## Finding the pressure that gives ZnO (wurtzite) a chosen mean nearest-neighbour distance

At which pressure does the mean nearest-neighbour distance of ZnO (wurtzite) come to 1.959 Å, within 0.002 Å? The following runs with Tersoff in LAMMPS settle this. In this workflow the setting can take the values 0, 2.5, 5 and 7.5 GPa and nothing in between.

At 0 GPa, the first calculation gives 1.971 Å.

The next run uses 5 GPa. It was chosen because the value so far is too high and because pressure usually brings the atoms closer together. The result is 1.950 Å.

A straight line through the last two runs reaches the target at about 2.9 GPa. The nearest setting available is 2.5 GPa, which gives 1.960 Å.

Since this is close enough to 1.959 Å, within the tolerance, no further runs are needed. The search took three runs in total.

Here is the full list of runs, kept in the same order as they were made.

```
pressure (GPa)  mean nearest-neighbour distance (Å)
0                                             1.971
5                                             1.950
2.5                                           1.960
```